Reaching a wanted lattice parameter c in B6P (R-3m) by adjusting the pressure

We now ask at which pressure the lattice parameter c of B6P (R-3m) reaches 11.822 Å, to within 0.005 Å, and we answer this with calculations using PBE in VASP. We should keep in mind that runs are possible only at 0, 1.5, 3 and 4.5 GPa.

At 4.5 GPa, the first calculation gives a value of 11.753 Å.

We know that pressure usually shortens the lattice parameters. With the current value too low, this points us toward 3 GPa, and the run there gives 11.786 Å.

The straight line through the two most recent runs crosses the target at about 1.4 GPa. Taking the closest available setting, 1.5 GPa, we find 11.819 Å.

This meets the target of 11.822 Å within the tolerance, which brings the search to an end.